We are given 10 films with (11-20) faces. We look for one whose net spin moment per atom equals 0.372 μB to within 0.040 μB. Each candidate is calculated separately with PBEsol in Quantum ESPRESSO. Earlier calculations provide one number per candidate, the mean nearest-neighbour distance. The table shows them.

| candidate | crystal structure | film | mean nearest-neighbour distance (Å) |
|---|---|---|---|
| Cr2SbTe(11-20) | P-6m2 | 6.0 Å | 2.66 |
| KMgNiIO6(11-20) | P312 | 5.2 Å | 1.95 |
| CrPtTe2(11-20) | P-3m1 | 8.4 Å | 2.67 |
| NaCrSe2(11-20) | R-3m | 5.6 Å | 2.56 |
| MnCoGe(11-20) | P6_3/mmc | 8.0 Å | 2.39 |
| Co3Si2(11-20) | P-6m2 | 5.6 Å | 2.28 |
| CoPdO2(11-20) | R-3m | 8.4 Å | 1.88 |
| MnNiTe2(11-20) | R-3m | 5.7 Å | 2.58 |
| CoPd(11-20) | WC type | 9.3 Å | 2.44 |
| Ti4AlCoN2(11-20) | P-6m2 | 5.9 Å | 2.11 |

Among films with (11-20) faces, a larger mean nearest-neighbour distance mostly goes with a larger net spin moment per atom. This is known from earlier results. It helps us choose the next candidate.

The first candidate is MnCoGe(11-20). Its net spin moment per atom comes out as 1.159 μB. We are above the target. We therefore move to a smaller mean nearest-neighbour distance. The candidate KMgNiIO6(11-20) has 1.95 Å and gives 0.200 μB. We draw a straight line through the last two results. It reaches the target near a mean nearest-neighbour distance of 2.03 Å. The closest candidate left is Ti4AlCoN2(11-20) (2.11 Å), which gives 0.078 μB. The result for Ti4AlCoN2(11-20) moved away from the target. This goes against the rule of thumb. Clearly the mean nearest-neighbour distance is not all that counts. We continue the search. We are below the target. We therefore move to a larger mean nearest-neighbour distance. The candidate Co3Si2(11-20) has 2.28 Å and gives 0.373 μB. The value matches the target within the tolerance. This crystal is the one sought, found after four runs.